The aim here is to find at which share of Cs replaced by Rb the lattice parameter b of CsO (Immm) comes to 5.93 Å, within 0.02 Å. I answer this with PBEsol calculations in VASP. Calculations can be carried out only at the following settings: 0, 16.7, 50, 83.3 and 100 %.

My first run used 50 % and gave a value of 6.20 Å. The result is too high, but one point cannot show the direction of change, so I added a run at 83.3 %. This gave 6.01 Å. A linear estimate from the last two runs places the target near 97 %. I therefore ran at 100 %, the closest setting available, and obtained 5.93 Å. With this value inside the tolerance, I stopped the search after three runs in total.